This section searches 11 crystals of space group F-43m for one with a transverse speed of sound of 3.696 km/s, to within 0.100 km/s. Candidates are calculated one at a time with PBE in SIESTA. The following table gives the mean atomic mass of each candidate, which is known beforehand.

```
candidate	mean atomic mass (u)
CaLiAlAg	45
LiMgPtSn	86
HfZn4SnO8	49
MgZnAl4Se8	59
NaLiSiH6	7
MgZnAl4O8	23
LiMgPdSn	64
MgZnRh4O8	45
CsRbMnF6	43
Li2ZnAl	27
Mg4SiSnO8	27
```

Among crystals of space group F-43m, earlier results show that those with a higher mean atomic mass mostly have a lower transverse speed of sound. This trend guided the choice of candidates.

1. Starting with MgZnAl4Se8, the calculated transverse speed of sound is 2.598 km/s.
2. With the result too low, CsRbMnF6 is chosen next for its lower mean atomic mass of 43 u. It gives 1.236 km/s.
3. With CsRbMnF6, the result moved in the direction opposite to the one suggested by the mean atomic mass. The rule of thumb is thus only approximate, and the search proceeds. Since the result lies below the target, the next candidate should have a lower mean atomic mass. This is NaLiSiH6, with 7 u, and its calculation gives 4.072 km/s.
4. Since the result lies above the target, the next candidate should have a higher mean atomic mass. This is MgZnAl4O8, with 23 u, and its calculation gives 4.906 km/s.
5. The calculation for MgZnAl4O8 departs from the expected trend and moves away from the target. This indicates that other factors besides the mean atomic mass play a part. The search continues with the remaining candidates. With the result too high, Li2ZnAl is chosen next for its higher mean atomic mass of 27 u. It gives 3.727 km/s.

Since this lies within the tolerance, the crystal in question is the one sought, and the search stops after five runs.